Which of the crystals of space group Cmmm has the formation energy I want?

Among 12 crystals of space group Cmmm, I looked for a formation energy of -0.329 eV/atom to within 0.050 eV/atom, calculating one candidate at a time with PBE in GPAW 26.7.0. Each candidate's mean atomic mass was available before the search:

| candidate | mean atomic mass (u) |
|---|---|
| FeCo5Pt6 | 127 |
| Ga2Tl2Te3Se | 126 |
| NbRe | 140 |
| BaTaInSi2 | 98 |
| NbW | 138 |
| TaInS2O2 | 65 |
| BaHfInGe2 | 115 |
| SnSiO4 | 35 |
| In4Te3S | 109 |
| MgZnGe2O4 | 37 |
| TiW2 | 139 |
| Ta3NbC4 | 85 |

Earlier results offer a useful hint for crystals of space group Cmmm. Those with a higher mean atomic mass mostly also have a higher formation energy, so I chose with that in mind.

The first candidate is TaInS2O2, and its formation energy comes out as -1.369 eV/atom. Falling short of the target, I turned to a crystal with a higher mean atomic mass, FeCo5Pt6 at 127 u. It gives -0.102 eV/atom. A straight line through the last two results puts the target at a mean atomic mass of about 116 u. Of the remaining candidates, BaHfInGe2 comes nearest (115 u), and it gives -0.325 eV/atom. So this is the crystal the search was meant to find.